Calculations in UPET 0.3.1 with PET-OMat-S+D3(BJ) give the maximum zone-centre phonon frequency without LO shift of one candidate at a time. The search covers 13 crystals that contain mercury. The target is 151.98 cm⁻¹, within 7.00 cm⁻¹. The volume per atom of every candidate is known from earlier calculations. Here they are.

| candidate | structure | volume per atom (Å³) |
|---|---|---|
| HgZnTe2 | P3m1 | 31.6 |
| Zn3HgSeS3 | R3m | 21.7 |
| Hg5Te4Se | I-4 | 34.0 |
| Hg6Te2Se3S | P3m1 | 30.8 |
| Hg6TeS5 | P31m | 27.4 |
| Zn2HgS3 | R3m | 21.5 |
| HgO | C2/c | 17.0 |
| HgZnTe2 | P-4m2 | 31.5 |
| ZnHg2S3 | I-4m2 | 23.6 |
| Hg7Se2S5 | R3m | 26.9 |
| Hg2TeSe | P-4m2 | 32.3 |
| CdHgTeS | P3m1 | 30.0 |
| Zn3HgSe4 | Pm | 24.3 |

Among crystals that contain mercury, a larger volume per atom mostly goes with a lower maximum zone-centre phonon frequency without LO shift. Earlier results show this. We use it to pick the next candidate. The search begins with Zn3HgSeS3. It gives 301.32 cm⁻¹. Above target, so the search turns to a larger volume per atom. CdHgTeS has 30.0 Å³ and gives 257.47 cm⁻¹. The value is above the target. Next is Hg5Te4Se, with a larger volume per atom of 34.0 Å³. It gives 156.48 cm⁻¹. The result matches 151.98 cm⁻¹ within the tolerance. The search among the crystals stops here.